The aim was to find the biaxial strain in the (001) plane that brings the strain normal to the plane of Mg2Zn5O7 (Cm) to -2.205 %, within a tolerance of 0.200 %, on the basis of rigid-ion Morse calculations carried out in LAMMPS 22 Jul 2025. Runs can be carried out only at -2.4, -1.2, +1.2 and +2.4 %, with no intermediate settings.

The first run, at +1.2 %, gives -1.119 %. It is known that a crystal that is stretched in a plane usually gets thinner across it. As the value reached so far is too high, the search moves to the side this points to, where +2.4 % gives -2.140 %. With this result inside the tolerance, the search stops, having taken two runs in total.